# Finding the share of Br replaced by I that gives CaBr2 (Pnnm) the wanted band gap

We look for the share of Br replaced by I at which CaBr2 (Pnnm) has a band gap of 8.2 eV, within 0.1 eV, and run GLLB-SC calculations in GPAW to find it. A relaxation with r2SCAN provides the crystal structures for these calculations. We pick the answer from 0, 12.5, 75 and 100 %, because those are the only settings we can run.

At 100 %, the first calculation yields 6.2 eV. Our first run sits at an extreme setting, and its value comes out too low. Only settings on one side remain, so we try 12.5 % next, which gives 7.3 eV.

We keep going the same way and try 0 %, which gives 8.2 eV. This meets the target of 8.2 eV: 0 % gives 8.2 eV, after three runs in all.